Here we search 11 crystals that contain oxygen for a maximum zone-centre phonon frequency without LO shift of 761.17 cm⁻¹. The tolerance is 20.00 cm⁻¹. We calculate one candidate after the other with HISS in the unnamed code.

The table below lists the mean nearest-neighbour distance for every candidate, taken from earlier calculations.

| candidate | mean nearest-neighbour distance (Å) |
|---|---|
| CoNiO2 (R-3m) | 1.8303 |
| SiGeSn2O8 (I-4m2) | 1.7356 |
| SnO2 (rutile) | 2.0415 |
| Mg2Sc6O (Fm-3m) | 2.4446 |
| TaAl2N3O (Immm) | 1.8255 |
| TiO2 (P4_2/mnm) | 1.9328 |
| La2TaN3O (Immm) | 2.1369 |
| Bi2SeO2 (I4/mmm) | 2.4905 |
| MgSiO3 (Cmcm) | 1.8311 |
| LiNbO2 (P6_3/mmc) | 2.1104 |
| Sc2TaN3O (Immm) | 1.9314 |

Earlier results for crystals that contain oxygen link the two properties the opposite way: a larger mean nearest-neighbour distance mostly comes with a lower maximum zone-centre phonon frequency without LO shift. This holds for crystals that contain oxygen, and we use it to guide the choice.

1. We start with Sc2TaN3O. The result is 869.43 cm⁻¹.
2. We are above the target. So we look for a larger mean nearest-neighbour distance. LiNbO2, at 2.1104 Å, gives 758.02 cm⁻¹.

This is the crystal we were looking for.